## Searching films that contain zinc for a target band gap

Goal: find, among 10 films that contain zinc, a crystal whose band gap is 2.119 eV within 0.080 eV. Calculations use PBEsol in VASP, one candidate at a time. From earlier runs, the mean nearest-neighbour distance of each candidate is as follows.

```
candidate           crystal structure                     film  mean nearest-neighbour distance (Å)
ZnSe(110)                           –  12 Å, Se at the surface                                2.406
Zn3Cd2Se2S3(11-20)                R3m                    6.0 Å                                2.339
NaZnP(100)                     P4/nmm                   10.0 Å                                2.584
VZn3(111)                  Cu3Au type                    6.5 Å                                2.618
BaZn2Sn2(100)                       –   7 Å, Ba at the surface                                2.883
ZnHgSeS(11-20)                    R3m                    4.0 Å                                2.346
Y3Zn2CdPt3(110)                     –   8 Å, Zn at the surface                                2.814
TiZn(110)                   CsCl type                   10.9 Å                                2.684
ZnCu(110)                   CsCl type                   12.3 Å                                2.516
Zn5SeS4(010)                       Cm                    3.8 Å                                2.254
```

Among films that contain zinc, a larger mean nearest-neighbour distance has mostly gone with a smaller band gap in earlier results, so the choice is made with that in mind.

The search starts with ZnCu(110), whose band gap comes out at 0.000 eV. Since this falls short, a candidate with a smaller mean nearest-neighbour distance is chosen: Zn5SeS4(010) (2.254 Å), which returns 2.761 eV. A linear estimate from the last two results places the target near a mean nearest-neighbour distance of 2.315 Å. The closest remaining candidate is Zn3Cd2Se2S3(11-20) (2.339 Å), which gives 2.097 eV. That matches the target within tolerance, and the search ends with this crystal.